Formation energy of ZrHfCo4Si4 (Cmmm) as a function of share of Si replaced by Ge

The share of Si replaced by Ge at which the formation energy of ZrHfCo4Si4 (Cmmm) comes to -0.5961 eV/atom, within 0.0200 eV/atom, is sought. Calculations were performed with LDA in VASP. No settings other than 0, 25, 50, 75 and 100 % were considered in the calculations.

The value obtained in the first run, at 0 %, is -0.8981 eV/atom. The extreme setting used first gave too low a value. Consequently, only the settings on one side were left to be tried, and the run with 50 % followed, yielding -0.7276 eV/atom. A linear estimate through the last two results gives about 89 %. The closest available setting, 100 %, is used next and yields -0.5607 eV/atom. With the target between the values at 50 % and 100 %, 75 % is chosen next, giving -0.6447 eV/atom. The closest result, -0.5607 eV/atom, was obtained with 100 %, but it lies outside the tolerance, as does the result for the other neighbouring setting. Of the two settings, 75 % and 100 %, neither reaches -0.5961 eV/atom, which lies between their results. Linear interpolation gives about 89 %.

All runs described above are listed in the table below, in the order in which they were carried out.

| share replaced (%) | formation energy (eV/atom) |
|---|---|
| 0 | -0.8981 |
| 50 | -0.7276 |
| 100 | -0.5607 |
| 75 | -0.6447 |